This report tracks a search: we vary the pressure for CdO (rock salt) until its density reaches 8.44 g/cm³ within 0.03 g/cm³, calculating with PBEsol in GPAW 26.7.0. We restrict the search to 0, 3, 6 and 12 GPa, since the setup allows runs at these settings only.

We start at 12 GPa and get 8.88 g/cm³. The last run leaves the value too high. It is known that pressure raises the density. Accordingly, the next run takes 3 GPa, giving 8.45 g/cm³. With 8.45 g/cm³ at 3 GPa, we reach the target after two runs.